At which strain along [111] under uniaxial stress does the volume per atom of BeTe (zinc blende) come to 22.21 Å³, within 0.01 Å³? Calculations with PBEsol in GPAW 26.7.0 are used to answer this. Runs are possible at -1, -0.5, 0, +0.5 and +1 % only, so the answer has to be one of these settings.

With the setting at −1 %, the first result is 21.92 Å³. The value so far is too low. Since stretching a crystal usually gives it more volume, the next setting is −0.5 %, which gives 21.99 Å³. According to a straight line through the two latest runs, the target should be met near +1.07 %. The nearest setting, +1 %, gives 22.21 Å³. With this value inside the tolerance, the search stops after three runs.